Using GPAW with PBEsol, I searched for the share of Al replaced by In at which the transverse speed of sound of AlP (zinc blende) comes to 4.45 km/s, within 0.09 km/s. For this check, the available settings are 0, 25, 50, 75 and 100 %, so the answer has to come from one of those.

Starting at 75 % gives 2.86 km/s. The value is below the target, but one run says nothing about the slope. A second run at 50 % gives 3.20 km/s. Right direction, not far enough yet. Going on to 0 % gives 4.41 km/s. Good enough. The search ends here, after three runs in total.